### Target lattice parameter a of TiSeS (P3m1): search over share of Se replaced by Te

Calculations with PBE+D3(BJ) in the unnamed code were used to determine the share of Se replaced by Te at which the lattice parameter a of TiSeS (P3m1) reaches 3.4337 Å, within 0.0050 Å. No settings other than 0, 25, 50, 75 and 100 % were considered in the calculations.

A first run is made at 100 %. It gives 3.5154 Å. The extreme setting used first gave too high a value. Consequently, only the settings on one side were left to be tried, and the run with 75 % followed, yielding 3.4797 Å.

The target is estimated at about 43 % by a straight line through the two latest runs. The nearest setting that can be used is 50 %, and it gives 3.4504 Å. A linear estimate through the last two results gives about 36 %. The closest available setting, 25 %, is used next and yields 3.4317 Å. This value lies within the tolerance, so the search was concluded after four runs.